Aim: find the share of Te replaced by S at which Ge7SnTe3Se5 (Pm) has a band gap of 1.245 eV (tolerance 0.020 eV). Method: HSE06@PBE, run in GPAW 26.7.0. Structures were relaxed beforehand with rev-vdW-DF2. Only 0, 33.3, 66.7 and 100 % can be run, and nothing else is available.

Run 1, at 66.7 %, gives 1.121 eV.
Result below target, direction not yet known. A further run at 33.3 % gives 0.979 eV.
The last two runs, joined by a straight line, meet the target at roughly 96 %. Using 100 %, the nearest available, gives 1.253 eV.
Inside the tolerance, so search finished. Total: three runs.